We looked for a crystal with a formation energy of −0.993 eV/atom, give or take 0.070 eV/atom, among 11 crystals of space group P2. Candidates were calculated one by one with PBEsol in VASP 6.6.1.

From earlier calculations, the candidates have the following values of mean nearest-neighbour distance:

| candidate | mean nearest-neighbour distance (Å) |
|---|---|
| InAu9Sn2 | 2.86 |
| NiAuSn6Bi2 | 2.74 |
| ZnCdWMoO8 | 1.88 |
| ZrTiSi2Ge2 | 2.60 |
| HfGePbO6 | 1.84 |
| MgZn2CdSe2S2 | 2.41 |
| Ti2Al5Ag | 2.75 |
| MgCuMo2O8 | 1.86 |
| TiSiGeO6 | 1.68 |
| TiTaWSi6 | 2.53 |
| Hf2Ti2CN | 2.13 |

For crystals of space group P2, earlier results point to a rule: a larger mean nearest-neighbour distance usually means a higher formation energy. That guides the choice of candidates. First up is HfGePbO6. Its formation energy comes out at −1.813 eV/atom. That is too low, so next comes a crystal with a larger mean nearest-neighbour distance: Hf2Ti2CN, at 2.13 Å. It gives −1.024 eV/atom. This is the crystal the search was after, found after two runs.